### Screening crystals that contain copper for a target minimum direct gap

Which of 8 crystals that contain copper has a minimum direct gap within 0.020 eV of 0.490 eV? Candidates are calculated one by one with mBEEF in VASP. The calculations use geometries relaxed earlier with r2SCAN.

The candidates and their known mean atomic mass are as follows.

| candidate | structure | mean atomic mass (u) |
|---|---|---|
| AlGaCu2Se2S2 | C2 | 55.73 |
| Cu2ZnSnS4 | I-42m | 54.93 |
| CuAsS2 | Pnma | 50.65 |
| CuSbS2 | Pnma | 62.36 |
| Cu2ZnSnS4 | P-42m | 54.93 |
| Cu2ZnSnS4 | I-4 | 54.93 |
| AlGaCu2Te2Se2 | C2 | 79.62 |
| Cu2ZnSnS4 | P-42c | 54.93 |

To steer the search, the trend from earlier results for crystals that contain copper is used. Where the mean atomic mass is higher, the minimum direct gap is mostly larger as well. For the first candidate, AlGaCu2Te2Se2, the minimum direct gap comes out as 0.891 eV. Above target. Next is AlGaCu2Se2S2, chosen for its lower mean atomic mass (55.73 u), with the result 1.430 eV. For AlGaCu2Se2S2, the result departs from the rule of thumb and moves away from the target. Factors besides mean atomic mass play a role here. The search proceeds. To bring the value down, CuAsS2 is calculated next, with a lower mean atomic mass of 50.65 u. It yields 0.508 eV. The value falls inside the tolerance. This is the crystal the search was for.